The question is: what pressure brings the mean nearest-neighbour distance of AlPd3Bi2Cl2 (I-4m2) to 2.695 Å, to within 0.001 Å? The calculations use PBE+D3(BJ) in VASP 6.6.1. Runs can be done at 0, 0.5, 1 and 2 GPa, and at no other setting.

Starting at 0 GPa, the calculation gives 2.699 Å. The next run uses 1 GPa and gives 2.691 Å. This choice follows from two facts: the value so far is too high, and pressure usually brings the atoms closer together. The linear estimate from the last two runs is about 0.50 GPa. At 0.5 GPa, the nearest available setting, the result is 2.695 Å. The value is close enough to the target of 2.695 Å, so no further run is needed.

The runs described in this section appear in the table below, in the order in which they were carried out.

\begin{tabular}{lr}
\hline
pressure (GPa) & mean nearest-neighbour distance (Å) \\
\hline
0 & 2.699 \\
1 & 2.691 \\
0.5 & 2.695 \\
\hline
\end{tabular}